Calculations with PBE in VASP 6.6.1 were used to find the biaxial strain in the (010) plane at which MgPdF4 (Cmmm) has a volume per atom of 13.043 Å³, within 0.020 Å³. No setting other than -1, 0, +1 and +2 % is accessible to the calculations.

The first run, at 0 %, gave 12.914 Å³.

So far the result is too low. It is known that stretching a crystal usually gives it more volume. The search therefore moves to +1 %. There the value is 13.038 Å³.

With 13.038 Å³ at +1 %, the target was reached.